## Worked example: searching crystals of two elements for a target elastic constant C44

The task: among 15 crystals of two elements, find one with an elastic constant C44 of 33 GPa, give or take 5 GPa. Each candidate is calculated separately with PET-OMat-S, using UPET. We start from the mean nearest-neighbour distance of the candidates, which earlier calculations provide:

| candidate | structure | mean nearest-neighbour distance (Å) |
|---|---|---|
| Si7Ge3 | I-4m2 | 2.3938 |
| Pd3Pt | Cu3Au type | 2.7881 |
| MoPb2 | P6_222 | 2.9938 |
| Ca2Sn | antifluorite | 3.2774 |
| TaP | P-62m | 2.4351 |
| Co7W | Fm-3m | 2.5201 |
| MoN | NiAs type | 2.1788 |
| In2Ir | antifluorite | 2.7812 |
| Ge3Sb4 | P6_3/m | 2.7453 |
| TaAl12 | Im-3 | 2.7693 |
| Hf3Ga2 | P4/mbm | 2.6965 |
| MnFe3 | R-3m | 2.4378 |
| Pd3Pt5 | I4/mmm | 2.7936 |
| CaCd | CsCl type | 3.3351 |
| CoAg | P4/nmm | 2.5654 |

To choose the next candidate, we use a trend from earlier results for crystals of two elements: where the mean nearest-neighbour distance is larger, the elastic constant C44 is mostly lower. Starting with In2Ir, we get 19 GPa. Since the result is too low, Hf3Ga2 comes next. Its mean nearest-neighbour distance of 2.6965 Å is smaller. The calculation gives 98 GPa. A linear estimate from the last two results suggests a mean nearest-neighbour distance of roughly 2.7662 Å. We take TaAl12, whose mean nearest-neighbour distance of 2.7693 Å is nearest, and get 32 GPa. That matches the target of 33 GPa, so the search ends with this crystal.